**Search over biaxial strain in the (001) plane for a target effective hole mass in SiO2 (rutile)**

This section follows a search for the biaxial strain in the (001) plane that brings the effective hole mass of SiO2 (rutile) to 1.34 mₑ, with a tolerance of 0.01 mₑ, based on r2SCAN runs in the unnamed code. Runs are available at -2, -1, 0, +1 and +2 % and at no other settings, which means the setting in question can only be one of these.

Starting at 0 %, the calculation gives 1.25 mₑ.

This is too low, and since one run alone does not show which way to go, a second run is made at +2 %, giving 1.34 mₑ. Since the value is within the tolerance, the search ends at this run, having used two runs in total.